## Finding the share of S replaced by Se at which Sc4S3O3 (R32) has a desired bulk modulus

This study addressed the share of S replaced by Se required for a bulk modulus of 112.3 GPa in Sc4S3O3 (R32), within 1.0 GPa. The bulk modulus was calculated with PBE using the unnamed plane-wave code. Only the settings 0, 33.3, 66.7 and 100 % were available for the calculations.

The starting point was 100 %, with a result of 102.6 GPa. An extreme setting was used first, and its result was too low. This left settings on one side only. Of these, 66.7 % was calculated next, with a result of 104.1 GPa.

Continuing in the same direction beyond the last setting, a run at 33.3 % gave 109.2 GPa. Drawing a straight line through the last two points gave an estimate of about 13 %. The nearest available setting was 0 %, which gave 114.7 GPa. The search ended without a match. The neighbouring settings 0 % and 33.3 % bracketed the target of 112.3 GPa, yet both results were outside the tolerance. 0 % came closest, at 114.7 GPa, and a straight line between the two results reached the target at roughly 15 %.